The question now is which of 13 crystals of space group Fm-3m has an effective hole mass of 0.555 mₑ, to within 0.050 mₑ. I calculate the effective hole mass with PBEsol in GPAW 26.7.0, one candidate at a time.

Earlier calculations give me the band gap for each candidate, as follows.

\begin{tabular}{lr}
\hline
candidate & band gap (eV) \\
\hline
Cs2AgSbBr6 & 0.625 \\
SnAsO3 & 0.482 \\
Rb2AgBiCl6 & 1.530 \\
Ba2LaPO6 & 4.158 \\
In2SnF6 & 3.054 \\
Cs2AgBiCl6 & 1.550 \\
Cs2AgBiF6 & 2.506 \\
ScTaSn2O6 & 1.770 \\
Cs2YAgCl6 & 3.690 \\
Cs2AgBiBr6 & 1.068 \\
Sr2ZrTiO6 & 2.443 \\
Cs2CdPbCl6 & 2.289 \\
Sr2HfPbO6 & 2.658 \\
\hline
\end{tabular}

Earlier results tell me that, for crystals of space group Fm-3m, the effective hole mass mostly follows the band gap. This guides which candidate I try next.

1. The first candidate is Cs2AgSbBr6. It gives 0.312 mₑ.
2. Since the value lies below the target, I choose a crystal with a larger band gap. This is Cs2AgBiBr6 (1.068 eV), which gives 0.344 mₑ.
3. A straight line through the last two results puts the target at a band gap of about 3.989 eV. Of the crystals left, Ba2LaPO6 comes nearest, at 4.158 eV, and it gives 1.615 mₑ.
4. A linear estimate from the last two runs gives a band gap of about 1.581 eV. The closest candidate still available is Cs2AgBiCl6, at 1.550 eV, and it comes out at 0.388 mₑ.
5. Drawing a straight line through the two latest points, I expect the target at a band gap of about 1.905 eV. I take ScTaSn2O6, at 1.770 eV, the nearest one left, and obtain 0.370 mₑ.
6. With ScTaSn2O6 the value went the wrong way, contrary to the rule of thumb. Clearly the band gap does not decide everything, and the search continues. Since the value lies below the target, I choose a crystal with a larger band gap. This is Cs2CdPbCl6 (2.289 eV), which gives 0.555 mₑ.

This is near enough to 0.555 mₑ, and I take this crystal as the one sought.